Dependence of the film height of SnSb2Te4 (single layer) on biaxial strain in its plane

The search described here concerns the biaxial strain in its plane at which the film height of SnSb2Te4 (single layer) attains 10.68 Å, allowing a deviation of 0.02 Å. It relies on calculations with PBEsol, run in VASP 6.6.1. For this purpose, computations are limited to the values -1.5, 0, +1.5 and +3 %.

The search begins at 0 %, where the result is 11.01 Å. The value exceeds the target, but one run gives no indication of the direction to take. A second run at +1.5 % gives 10.84 Å.

The last two runs, joined by a straight line, indicate the target at roughly +2.9 %. The closest setting that can be used is +3 %, where the result is 10.68 Å. The result is therefore close enough to the target of 10.68 Å, and the search ends after three runs.